Which of these 9 films with (11-20) faces has a surface energy of 0.58 J/m², give or take 0.10 J/m²? We work through them one by one with PBEsol runs in VASP. Earlier calculations give the mean nearest-neighbour distance for all candidates, collected in this table.

| candidate | crystal structure | film | mean nearest-neighbour distance (Å) |
|---|---|---|---|
| Si3GeC2(11-20) | P3m1 | 9.8 Å | 1.93 |
| Si7C(11-20) | R3m | 7.3 Å | 2.16 |
| Mg4GaBi(11-20) | R-3m | 9.3 Å | 2.73 |
| PtRh(11-20) | R-3m | 8.2 Å | 2.62 |
| Pb2SeS(11-20) | R-3m | 8.5 Å | 2.76 |
| ZrHfCN(11-20) | P3m1 | 8.0 Å | 2.17 |
| MgSnPbSe3(11-20) | P3m1 | 4.1 Å | 2.67 |
| Ti2CN(11-20) | R-3m | 6.0 Å | 2.00 |
| Mg3ZnSe4(11-20) | R-3m | 3.8 Å | 2.46 |

For films with (11-20) faces, past results show mean nearest-neighbour distance and surface energy mostly moving in opposite directions: a larger mean nearest-neighbour distance, a lower surface energy. That steers the search. Pb2SeS(11-20) goes first and gives 0.36 J/m². Below target. Next is Mg4GaBi(11-20), with a smaller mean nearest-neighbour distance (2.73 Å). Result: 0.63 J/m². That matches 0.58 J/m² within the tolerance, so this is our crystal.